Problem: at which biaxial strain in the (0001) plane does the density of LuAuGe (P6_3mc) reach 12.0 g/cm³, within 0.1 g/cm³? We answer this with calculations using PBEsol in the unnamed code. The allowed settings are 0, +1.5, +3 and +4.5 %, and no others.

Step 1: run at +1.5 %. The value is 12.4 g/cm³. Physics helps here: stretching a crystal usually lowers its density. The current value is too high. So we move to +3 %. Its result is 12.2 g/cm³. A straight line through the last two runs reaches the target at about +4.5 %. The nearest available setting is +4.5 %. It gives 11.9 g/cm³. That completes the search. The answer is +4.5 %, with a value of 11.9 g/cm³, after three runs.